At which pressure does TaNb4CN4 (Amm2) reach a mean nearest-neighbour distance of 2.211 Å, within 0.001 Å? We answer that by running rev-vdW-DF2 calculations in CP2K 2026.2. We can only run it at 0, 4, 8 and 12 GPa, so those are the settings to pick from.

At 0 GPa, the result is 2.229 Å. So far the result is too high. The physics helps here: pressure usually brings the atoms closer together. Following that, we pick 8 GPa, which comes out at 2.212 Å. So we're within the tolerance, and that ends the search.